Screening crystals with the Heusler structure by linear thermal expansion coefficient at 300 K

I searched 17 crystals with the Heusler structure for a linear thermal expansion coefficient at 300 K of 15.3 ×10⁻⁶/K, allowing 0.4 ×10⁻⁶/K. The calculations were made with PET-OMAD-S in UPET, one candidate after another.

The following table gives the Debye temperature of the candidates, taken from earlier calculations.

```
candidate  elastic Debye temperature (K)
ZrNi2Sn                           311.54
TiInCu2                           315.21
Al2CoCu                           446.36
YInAu2                            178.28
YCu2Sn                            263.93
NbAlRu2                           500.84
Al2NiMo                           389.50
LiCo2Ge                           537.83
Ga2IrRu                           369.70
HfAlNi2                           308.60
ScAlPd2                           288.27
LiAlAu2                           236.43
ScGaNi2                           347.37
Y2AgAu                            220.33
ZrZnIr2                           292.77
NbWMo2                            361.69
MgNi2Sn                           349.53
```

The search was guided by a trend seen in earlier results for crystals with the Heusler structure, namely that a higher Debye temperature mostly comes with a smaller linear thermal expansion coefficient at 300 K.

I began with Al2NiMo, whose linear thermal expansion coefficient at 300 K came out as 11.6 ×10⁻⁶/K. As the value was too low, I moved to HfAlNi2, whose Debye temperature of 308.60 K is lower. It gave 11.7 ×10⁻⁶/K. To bring the value up, the next crystal needed a lower Debye temperature. I took Y2AgAu, with 220.33 K, and the result was 15.6 ×10⁻⁶/K. That result identifies the crystal I was looking for, and no further candidates were examined.